# Strain along [11-20] under uniaxial stress as a route to a target volume per atom in Hf3Te2SeS3 (P31m)

To find the strain along [11-20] under uniaxial stress that brings the volume per atom of Hf3Te2SeS3 (P31m) to 24.93 Å³ within 0.03 Å³, runs with PBE+D3(BJ) in VASP are made at several settings. Runs could be performed at -2, -1, 0, +1 and +2 % and at no other settings.

The search begins at 0 %, which gives 24.60 Å³.

Here the value was too low, and stretching a crystal usually gives it more volume. The next setting chosen on that basis was +1 %, giving 24.76 Å³.

A straight line through the last two runs reaches the target at about +2.1 %. The nearest available setting is +2 %, which gives 24.92 Å³.

With 24.92 Å³ at +2 %, the search ends after three runs.